The task is set for CdHg3Te4 (P-43m). At which share of Hg replaced by Zn does its Young's modulus come to 57.70 GPa, within 0.80 GPa? Calculations with Stillinger-Weber in LAMMPS are used to answer this. No settings other than 0, 33.3, 66.7 and 100 % can be used for the runs.

The starting point is 0 %. There, 41.96 GPa is found.

Too low a value was returned by the first run. That run had been made at an extreme setting. For this reason the remaining candidates all lie on one side, and 33.3 % is taken next. The result is 46.01 GPa.

The step went the right way. It fell short, so 66.7 % is taken next. It gives 48.63 GPa.

The last change helped, but not enough. So the search goes further, to 100 %. There, 57.21 GPa is found.

The tolerance is met, so no further runs are needed.

All runs described above are listed below in the order in which they were made.

| share replaced (%) | Young's modulus (GPa) |
|---|---|
| 0 | 41.96 |
| 33.3 | 46.01 |
| 66.7 | 48.63 |
| 100 | 57.21 |